Which of 13 point defects in crystals that contain cadmium has a change in volume per atom of -0.47 %, within 0.10 %? We calculate the change in volume per atom for one candidate at a time. Each run uses PBEsol in GPAW 26.7.0. Previous calculations provide the distance to the site's neighbours for all candidates. They are listed in the following table.

\begin{tabular}{lrrr}
\hline
candidate & crystal structure & defect & mean distance to neighbours (Å) \\
\hline
Cd5Se4S & R3m & Sb-doped, cell of 30 atoms & 2.816 \\
MgCd4Te4Se & Cm & 8.33\% Sb & 2.741 \\
ZnCd2HgSe3S & Pm & As-doped, cell of 32 atoms & 2.521 \\
LiCd & Fd-3m & 3.12\% Hg & 2.849 \\
Zn3Cd3SeS5 & Cm & Li-doped, cell of 24 atoms & 2.450 \\
SrCd & CsCl type & 25\% In & 3.448 \\
Zn3CdTe2Se2 & Pm & In-doped, cell of 32 atoms & 2.803 \\
Cd5Se2S3 & R3m & P-doped, cell of 30 atoms & 2.478 \\
Cr2CdS4 & spinel & 25\% Pt & 2.419 \\
ZnCdTe2 & R3m & Sb-doped, cell of 28 atoms & 3.038 \\
Cd2SeS & P3m1 & Al-doped, cell of 36 atoms & 2.347 \\
MgCdTeS & R3m & Ga-doped, cell of 28 atoms & 2.515 \\
Cd4TeSeS2 & P3m1 & Ga-doped, cell of 32 atoms & 2.468 \\
\hline
\end{tabular}

Earlier results for point defects in crystals that contain cadmium show a trend. Those with a larger distance to the site's neighbours mostly have a larger change in volume per atom. We use this to choose the next candidate.

We begin with Cr2CdS4 with 25% Pt, which gives 0.43 %.

Too high. We move to a smaller distance to the site's neighbours and choose Al-doped Cd2SeS (2.347 Å). The result is -0.45 %.

This crystal meets the tolerance. The search ends after two runs.